At which biaxial strain in the (001) plane does the bulk modulus of GaAs (zinc blende) come to 77 GPa, within 1 GPa? The question is addressed by calculations with PBEsol, carried out in Quantum ESPRESSO. Because the runs were restricted to -3, -2, -1 and 0 %, intermediate settings are not considered here.

The first run, at -1 %, gives 74 GPa. With the result below the target and no direction yet known, a second run at -3 % is needed. It gives 81 GPa.

Drawing a straight line through the two most recent results puts the target near -1.9 %. The closest setting that can be used, -2 %, yields 77 GPa. In total three runs were needed, as this result falls within the tolerance.